Which of 10 crystals of space group Imm2 has a minimum direct gap of 1.93 eV, within 0.05 eV? We calculate the minimum direct gap one candidate at a time with r2SCAN+D3(BJ)-ATM in the unnamed code.

Below, each candidate appears with its mean atomic mass, which is already known.

```
candidate	mean atomic mass (u)
Hf3Ge3N8	61.82
Mg2ZnCd2S5	49.91
Al2Ga2InAs5	68.28
AlGa2As3	65.20
Zr3Ge3N8	43.12
Al2Ga2InN5	37.83
NaLaZr2O6	44.03
Ga5SbAs4	77.01
Ga3AsP2	57.67
Ga3As2P	65.00
```

For crystals of space group Imm2, earlier results show that the minimum direct gap is mostly smaller where the mean atomic mass is higher. We let this guide the search. For Ga3As2P, the first crystal calculated, the minimum direct gap is 1.47 eV. The result is below the target, which points to a crystal with a lower mean atomic mass. For Ga3AsP2, with a mean atomic mass of 57.67 u, the value obtained is 1.93 eV. The value is within the tolerance, so the search ends with this crystal after two runs.